The aim is to identify which of 11 crystals that contain scandium has a band gap of 2.692 eV, within 0.100 eV. The band gap is calculated for one candidate at a time, using PBE in Quantum ESPRESSO. The mean nearest-neighbour distance of each candidate is known from earlier calculations and is listed below.

```
candidate,structure,mean nearest-neighbour distance (Å)
YScInN3,Cmmm,2.3003
ScGa2BiO6,R3,2.0196
ScTaO4,Cmc2_1,1.9693
ScBSb2,P3m1,2.4253
ScIn3N4,P-43m,2.1399
YSc3Al2N6,P-3m1,2.2004
Sc5Pb3,P6_3/mcm,2.9684
Sc2CO,P-6m2,2.1972
ScInO3,R3c,2.0909
ScMn2CuS4,P4/mmm,2.3433
ScS,rock salt,2.6087
```

Earlier results for crystals that contain scandium show that those with a larger mean nearest-neighbour distance mostly have a smaller band gap. This relation is used to guide the choice of candidates.

The first calculation is carried out for YSc3Al2N6 and yields a band gap of 0.228 eV. Being below the target, this result points to a crystal with a smaller mean nearest-neighbour distance. ScTaO4, whose mean nearest-neighbour distance is 1.9693 Å, gives 3.481 eV. A linear estimate from the two most recent results puts the target near a mean nearest-neighbour distance of 2.0254 Å. The nearest remaining candidate is ScGa2BiO6 (2.0196 Å), which yields 2.742 eV. The value agrees with the target of 2.692 eV within the tolerance, so this crystal is the one being looked for.